The target is a density of states near the Fermi level of 0.379 states/eV per atom with a tolerance of 0.020 states/eV per atom, among 11 crystals of the NiAs type. Calculations use r2SCAN+rVV10 in VASP, one candidate at a time. The crystal structures had been relaxed with PBEsol before these calculations.

The following table gives the mean atomic mass, already known, for each candidate.

```json
[
  {"candidate": "WN", "mean atomic mass (u)": 99},
  {"candidate": "FePd", "mean atomic mass (u)": 81},
  {"candidate": "MnS", "mean atomic mass (u)": 43},
  {"candidate": "RhTe", "mean atomic mass (u)": 115},
  {"candidate": "MoC", "mean atomic mass (u)": 54},
  {"candidate": "MoP", "mean atomic mass (u)": 63},
  {"candidate": "CoTe", "mean atomic mass (u)": 93},
  {"candidate": "MoAs", "mean atomic mass (u)": 85},
  {"candidate": "SiC", "mean atomic mass (u)": 20},
  {"candidate": "NiTe", "mean atomic mass (u)": 93},
  {"candidate": "NiAs", "mean atomic mass (u)": 67}
]
```

The choice follows a trend from earlier results for crystals of the NiAs type: where the mean atomic mass is higher, the density of states near the Fermi level is mostly higher as well.

We begin with NiTe. Its density of states near the Fermi level comes out as 0.585 states/eV per atom.

The last result is above the target, so NiAs follows, whose mean atomic mass of 67 u is lower. It yields 0.473 states/eV per atom.

Drawing a straight line through the last two points gives a mean atomic mass of about 45 u for the target. MnS, with 43 u, is the nearest remaining candidate and gives 0.059 states/eV per atom.

A linear estimate from the last two results places the target near a mean atomic mass of 62 u. The closest candidate left is MoP, at 63 u, which yields 0.405 states/eV per atom.

By a linear estimate, the target corresponds to a mean atomic mass of about 61 u. The next candidate is MoC, nearest at 54 u, which gives 0.361 states/eV per atom.

After five runs, MoC reaches 0.361 states/eV per atom, close enough to 0.379 states/eV per atom.